Biaxial strain in its plane as a handle on the ionisation energy of ZnO (single layer)

The goal is an ionisation energy of 4.611 eV, within 0.020 eV, for ZnO (single layer). The setting to adjust is the biaxial strain in its plane, and each run uses PBEsol in Quantum ESPRESSO. Keep in mind that calculations are possible at 0, +0.75, +1.5 and +3 % only.

At 0 %, the first run gives 4.211 eV. Since the starting setting was an extreme one and its result came out too low, the search can only move in one direction. Trying +0.75 % gives 4.319 eV. Next, a linear estimate from the last two runs gives about +2.78 %, so the run is made at +3 %. It gives 4.617 eV. That is close enough to 4.611 eV to lie within the tolerance, so the search stops after three runs.